**Adjusting strain along [100] under uniaxial stress to reach a set minimum direct gap for Mg2SeS (P-4m2)**

The aim is to find the strain along [100] under uniaxial stress at which the minimum direct gap of Mg2SeS (P-4m2) comes to 4.697 eV, within 0.006 eV, using DD-r2SCANH calculations in VASP. Relaxation of the structures had been done with HSE06 in advance. Calculations can be carried out only at the following settings: -3, -2, -1 and 0 %.

The first run, at 0 %, gives 4.734 eV. With the first run at the end of the available range and its result too high, all remaining candidates lie on one side. -1 % is tried next and gives 4.694 eV. This is within the tolerance of the target, and the search ends. By interpolation, the setting for exactly 4.697 eV is about -0.92 %.